Which of 15 crystals of three elements has an effective hole mass of 2.076 mₑ, within 0.070 mₑ? We calculated the effective hole mass with vdW-DF-cx in SIESTA 5.4.2, one candidate at a time. The minimum direct gap of each candidate, known from earlier calculations, is listed in the following table.

| candidate | minimum direct gap (eV) |
|---|---|
| AlInO3 (R-3c) | 2.000 |
| Hf3Se2S4 (P3m1) | 1.318 |
| GaAlSb2 (Cm) | 0.372 |
| GeSnO3 (C2/m) | 1.106 |
| LaIO (P4/nmm) | 3.224 |
| GeC2O6 (C2) | 4.403 |
| AlInAs2 (R3m) | 0.493 |
| CaZnTe2 (R-3m) | 1.250 |
| LiNbO3 (R-3) | 3.850 |
| LiAlSe2 (R3m) | 0.761 |
| BiSbO4 (Cmmm) | 1.491 |
| Al2AsP (R3m) | 2.184 |
| MgSiAs2 (Pna2_1) | 1.615 |
| GeSnO2 (Cmc2_1) | 1.798 |
| InAlSb2 (R3m) | 0.339 |

The choice of candidates was guided by earlier results for crystals of three elements, in which a larger minimum direct gap mostly goes with a larger effective hole mass.

We began with LiNbO3, for which the effective hole mass is 1.769 mₑ. The value lies below the target. The next candidate, GeC2O6, has a larger minimum direct gap of 4.403 eV and gives 2.041 mₑ. The result lies within the tolerance, and this crystal is therefore the one sought.